This section finds the biaxial strain in the (110) plane that gives BaTiO3 (P4mm) a density of 5.770 g/cm³. The tolerance is 0.010 g/cm³. r2SCAN calculations in GPAW are used. The choice of setting is limited to -0.8, 0, +0.8 and +1.6 %.

We start at 0 %. The result is 5.915 g/cm³. The last result is too high, and stretching a crystal usually lowers its density. The next setting is +0.8 %. It yields 5.848 g/cm³. From a straight line through the last two points, the target lies at about +1.73 %. The run at +1.6 % gives 5.777 g/cm³. The result meets the target of 5.770 g/cm³ within the tolerance. The search ends after three runs.